### Setting the band gap of GaN (zinc blende) by adjusting the biaxial strain in the (110) plane

For GaN (zinc blende), I determine with HSE06@PBE calculations in GPAW 26.7.0 the biaxial strain in the (110) plane at which the band gap comes to 2.92 eV within 0.04 eV. Before these calculations, I relaxed the crystal structures with a different method, r2SCAN. For this question I was limited to 0, +1, +2 and +3 %.

A first calculation at 0 % results in 3.02 eV.

My first result, obtained at one limit of the settings, exceeded the target. With only one direction left to explore, I ran +2 % next and obtained 2.65 eV.

Drawing a straight line through the two most recent results, I place the target at about +0.5 %. The calculation at +1 %, the closest setting available, yields 2.84 eV.

Neither 0 % nor +1 % reaches 2.92 eV within the tolerance, although these neighbouring settings enclose it. I therefore report +1 %, whose result of 2.84 eV is the closest. From a linear interpolation between the two results, the target would be met at about +0.6 %.

All calculations described above appear in the following table, in the order they were made.

```
strain (%)  band gap (eV)
0                    3.02
2                    2.65
1                    2.84
```